Screening crystals that contain indium by their mean nearest-neighbour distance

Which of 8 crystals that contain indium has a mean nearest-neighbour distance of 2.2277 Å, within 0.0200 Å? To find out, the mean nearest-neighbour distance is calculated for one candidate at a time with PET-OMAD-S in UPET 0.3.1.

Each candidate's mean atomic mass, known beforehand, appears in the table that follows.

| candidate | mean atomic mass (u) |
|---|---|
| LuInSi2O7 (C2) | 41.63 |
| AgInTe2 (C2/m) | 119.47 |
| Ga3InAs3N (Pmm2) | 70.35 |
| CuInS2 (R-3m) | 60.62 |
| YInN2 (Pmmn) | 57.94 |
| Ga3InSb4 (R3m) | 101.38 |
| Ga2In2AsP3 (Fmm2) | 67.12 |
| YScIn2N4 (C2/m) | 52.44 |

Since earlier results for crystals that contain indium show that a higher mean atomic mass mostly goes with a larger mean nearest-neighbour distance, the mean atomic mass of each candidate serves as a guide in choosing which one to try.

Taking LuInSi2O7 first, we obtain 1.7329 Å.

That result is too low, so a crystal with a higher mean atomic mass comes next: Ga3InAs3N, whose mean atomic mass is 70.35 u. It gives 2.2279 Å.

This crystal is therefore the one the search was looking for.